Target maximum zone-centre phonon frequency without LO shift in crystals that contain iodine

Among 11 crystals that contain iodine, the target is a maximum zone-centre phonon frequency without LO shift of 3143.09 cm⁻¹ to within 20.00 cm⁻¹. Calculations use r2SCAN+D4 in the unnamed plane-wave code and treat one candidate at a time. Earlier calculations give the volume per atom of each candidate, listed below.

| candidate | volume per atom (Å³) |
|---|---|
| K3SI (R3) | 42.6 |
| BiSI (Pnma) | 31.5 |
| AcI3 (P6_3/m) | 42.0 |
| CaI2 (Pnnm) | 40.9 |
| Bi2SI2O (P-4m2) | 27.6 |
| SrBiIO2 (Cmcm) | 23.0 |
| Li3SI (R3) | 21.0 |
| AgBiSbI (R3m) | 31.5 |
| AgBiPI (R3m) | 26.8 |
| HgH4C3I2N (P-1) | 18.0 |
| AgBiAsI (R3m) | 28.4 |

Within crystals that contain iodine, earlier results link a larger volume per atom to a lower maximum zone-centre phonon frequency without LO shift in most cases. Candidates are chosen with this in mind. The search begins with CaI2, which gives 194.30 cm⁻¹. Too low. Next is HgH4C3I2N, whose volume per atom is smaller at 18.0 Å³. Result: 3156.97 cm⁻¹. This is the crystal the search was looking for.